**Screening crystals that contain cadmium for a target mean nearest-neighbour distance**

Of 11 crystals that contain cadmium, which reaches a mean nearest-neighbour distance of 2.791 Å (tolerance 0.030 Å)? Each candidate is calculated in turn with LDA in VASP 6.6.1. The table gives the known mean atomic mass of each candidate.

```
candidate          mean atomic mass (u)
LiCdAuSn (F-43m)                  108.8
CdPbPF (P-6m2)                     92.4
MgGa4CdO8 (F-43m)                  38.8
Zn5CdO6 (Cm)                       44.6
Zn3CdTe2Se2 (Pm)                   90.2
CdS (WC type)                      72.2
Zn3CdSe3S (R3m)                    72.2
CdGeN2 (P3m1)                      53.3
Cs2CdSe2O6 (R-3m)                  57.5
MnCdTeSe (R-3m)                    93.5
Mg2ZnCdO4 (P3m1)                   36.3
```

Guide for the search: in crystals that contain cadmium, earlier results pair a higher mean atomic mass mostly with a larger mean nearest-neighbour distance.

1. The first candidate, Zn3CdTe2Se2, gives 2.493 Å.
2. Being below the target, this result points to a crystal with a higher mean atomic mass. MnCdTeSe, whose mean atomic mass is 93.5 u, gives 2.654 Å.
3. Since the value is below the target, LiCdAuSn follows, with its higher mean atomic mass of 108.8 u. It gives 2.872 Å.

No crystal found. The results and the search rule place the mean atomic mass of the wanted crystal between 93.5 u and 108.8 u. None of the remaining untried candidates lies in that interval. Nearest value: 2.872 Å, for LiCdAuSn.